# Finding the strain along [11-20] under uniaxial stress that gives PtSe2 (CdI2 type) a chosen Fermi velocity

At which strain along [11-20] under uniaxial stress does the Fermi velocity of PtSe2 (CdI2 type) come to 3.76 ×10⁵ m/s? The tolerance is 0.01 ×10⁵ m/s. To answer this, I ran LDA calculations in Elk. The structures used here come from an earlier relaxation with r2SCAN+D3(BJ). Results can be computed for 0, +0.5, +1 and +1.5 %, but not for any other setting.

At 0 %, the first run gives 3.73 ×10⁵ m/s.

The first result, taken at the outermost setting, was under the target. The search can only move one way from there, so +0.5 % followed, giving 3.76 ×10⁵ m/s.

This is within the tolerance. The search is complete.